Among 11 crystals that contain calcium, we look for a maximum zone-centre phonon frequency without LO shift of 597 cm⁻¹ within 20 cm⁻¹. Candidates are run one after another, with MACE-MPA-0 in MACE.

For each candidate, the bulk modulus is known from earlier calculations:

| candidate | structure | bulk modulus (GPa) |
|---|---|---|
| CaZnO2 | I4_1/amd | 122 |
| CaMgTi2P4 | P4/mmm | 82 |
| Ca4Mg7Zn | Amm2 | 31 |
| CaZnO2 | C2/m | 111 |
| Ca2GeO4 | P2_1/c | 71 |
| BaCaSn2O6 | Fm-3m | 143 |
| CaZrSb2 | R-3m | 51 |
| Ba3CaAs2O | P4/mmm | 28 |
| BaCaHf2O6 | Pmm2 | 144 |
| Sr2CaTe3 | P-3m1 | 34 |
| CaZrMoO6 | P312 | 86 |

In crystals that contain calcium, a higher maximum zone-centre phonon frequency without LO shift mostly goes with a higher bulk modulus, according to earlier results. This guides the search.

1. First candidate: CaZrSb2, with 184 cm⁻¹.
2. Too low. Next is CaZnO2 (I4_1/amd), whose bulk modulus is higher, at 122 GPa. The result is 470 cm⁻¹.
3. Below target. BaCaHf2O6 has a higher bulk modulus, 144 GPa, and gives 773 cm⁻¹.
4. A line through the last two points suggests a bulk modulus of roughly 131 GPa. Among those left, BaCaSn2O6 is closest at 143 GPa and gives 756 cm⁻¹.

The search ends without a match. The results so far and the search rule point to a bulk modulus between 122 GPa and 143 GPa. No untried candidate lies in that range. The closest result was for CaZnO2 (I4_1/amd), at 470 cm⁻¹.